### Locating the biaxial strain in the (0001) plane at which TaNbC2 (R-3m) attains a given mean nearest-neighbour distance

Using PET-OMAD-S in UPET, we determined the biaxial strain in the (0001) plane required for the mean nearest-neighbour distance of TaNbC2 (R-3m) to equal 2.2259 Å within 0.0010 Å. Runs are available at 0, +1.2, +2.4 and +3.6 % and at no other settings.

The first run was performed at +2.4 % and gave 2.2349 Å. The next setting, 0 %, was selected on physical grounds: the value so far was too high, and stretching a crystal usually moves its atoms apart. This run gave 2.2166 Å.

A straight line through the last two points reaches the target at about +1.2 %. The nearest available setting is +1.2 %, which gave 2.2254 Å. With 2.2254 Å at +1.2 %, the target was met. In total, three runs were required.